# Screening crystals of space group Cmmm for a target degree of spin polarisation near the Fermi level

This search covers 12 crystals of space group Cmmm. The target degree of spin polarisation near the Fermi level is 98.60 %, within 3.00 %. Candidates are calculated one after the other with PBE in Quantum ESPRESSO 7.5. Before these calculations, the structures had been relaxed with PBEsol.

Each candidate's mean atomic mass is already available:

| candidate | mean atomic mass (u) |
|---|---|
| NbCrO4 | 35 |
| AgRu | 104 |
| CoPd | 83 |
| YCoNi4 | 64 |
| FeCo | 57 |
| VCrO4 | 28 |
| CoRu | 80 |
| NbCrSe4 | 77 |
| NbFe | 74 |
| NbCrS4 | 46 |
| FePt3 | 160 |
| MgCuF4 | 27 |

The choice uses a trend seen before in crystals of space group Cmmm. Crystals of this kind with a higher mean atomic mass mostly have a lower degree of spin polarisation near the Fermi level.

Run 1 is for FePt3. It gives 33.96 %. Too low. So the next candidate has a lower mean atomic mass. This is CoPd, at 83 u. Result: 74.61 %. A straight line through the last two results puts the target at a mean atomic mass of about 38 u. Closest among those left is NbCrO4 (35 u), which gives 88.20 %. The result is too low. Next is a crystal with a lower mean atomic mass: MgCuF4, with 27 u. It gives 100.00 %. The result is within the tolerance. This crystal is the answer. The search took four runs.